**Tuning the density of Si3N4 (P6_3/m) through the pressure**

Aim: find the pressure at which Si3N4 (P6_3/m) has a density of 3.240 g/cm³, within 0.005 g/cm³, using PET-OMat-S in UPET. Calculations can be done at 0, 2, 4 and 8 GPa and at no other settings.

A first run at 0 GPa yields 3.135 g/cm³.

The value so far is too low. Since pressure raises the density, the next run uses 4 GPa, which gives 3.187 g/cm³.

A straight line through the two latest runs hits the target at about 8.1 GPa. At 8 GPa, the nearest available setting, the result is 3.238 g/cm³.

The target, 3.240 g/cm³, is reached within tolerance, so the search ends here after three runs.